Finding the biaxial strain in the (0001) plane that gives Ta2W3C2N3 (P3m1) a chosen density

The task here is to find the biaxial strain in the (0001) plane that brings the density of Ta2W3C2N3 (P3m1) to 15.206 g/cm³, with a tolerance of 0.020 g/cm³. The answer comes from calculations with PBE using CP2K. Calculations are available only at the following settings: -0.5, 0, +0.5 and +1 %.

At 0 %, the first calculation gives 15.383 g/cm³.

The value so far is too high. Since stretching a crystal usually lowers its density, the next setting should lie on the side this indicates, so we try +1 %. It gives 15.136 g/cm³.

From a straight line through the two most recent results, the target lies at about +0.72 %. So the next run is at +0.5 %, the nearest available setting. It gives 15.259 g/cm³.

Since +0.5 % and +1 % are adjacent settings and their results bracket 15.206 g/cm³ without either being close enough, no setting satisfies the target. The best we can do is +0.5 %, which gives 15.259 g/cm³. A straight line through the two results crosses the target near +0.72 %.